We search for the share of N replaced by C at which the mean nearest-neighbour distance of ZrN (rock salt) equals 2.3571 Å within 0.0030 Å, using r2SCAN in the unnamed plane-wave code. Runs can only be done at 0, 25, 50, 75 and 100 %. Nothing in between is available.

We start at 0 % and obtain 2.2929 Å. Run 1 was at an end of the available range. The value was too low. The search continues on the one remaining side. Setting 50 % gives 2.3222 Å. Right direction, but too short a step. The run at 75 %, further on, yields 2.3399 Å. From a linear estimate through the last two points, the target lies near 99 %. The closest available setting, 100 %, yields 2.3556 Å. This lies within the tolerance, and the search ends.